A search for a set change in volume per atom across point defects in crystals that contain selenium

We calculate the change in volume per atom of 13 point defects in crystals that contain selenium one by one with r2SCAN+rVV10 in VASP until one lands within 0.200 % of -0.925 %. Earlier calculations give the distance to the site's neighbours of each candidate, as listed below.

```
candidate	crystal structure	defect	mean distance to neighbours (Å)
SbSeI	Pnma	Br-doped, cell of 24 atoms	2.98
ZrSe2	CdI2 type	Fe-doped, cell of 27 atoms	2.51
NbW3Se8	Pmm2	6.25% P	2.41
NbMoTe2Se2	P-6m2	Sb-doped, cell of 24 atoms	2.78
W4TeSe7	P3m1	P-doped, cell of 36 atoms	2.41
W3MoTe5Se3	Pm	As-doped, cell of 24 atoms	2.56
ZrHfSe2S2	P3m1	As-doped, +1% biaxial strain in the (0001) plane, cell of 24 atoms	2.65
PtSn2Se5S	Cm	20% As	2.64
NbWSe4	P-3m1	25% Bi	2.89
PtSeS	P3m1	25% P	2.38
Mo2TeSe2S	P3m1	Bi-doped, cell of 24 atoms	2.89
PbSe2	I4/mcm	As-doped, cell of 24 atoms	2.39
GeBi2Se4	R3m	Sb-doped, cell of 28 atoms	2.72
```

Earlier results show a trend within point defects in crystals that contain selenium. A larger distance to the site's neighbours mostly comes with a larger change in volume per atom, which points to the next candidate. Starting with Sb-doped GeBi2Se4, we obtain 1.560 %. That is too high, so the next candidate has a smaller distance to the site's neighbours: Fe-doped ZrSe2, at 2.51 Å. It gives -1.709 %. A straight line through the last two results puts the target at a distance to the site's neighbours of about 2.56 Å. The closest remaining candidate is As-doped W3MoTe5Se3, at 2.56 Å, and it gives -0.841 %. The result lies within the tolerance, so this is the crystal we look for, found after three runs.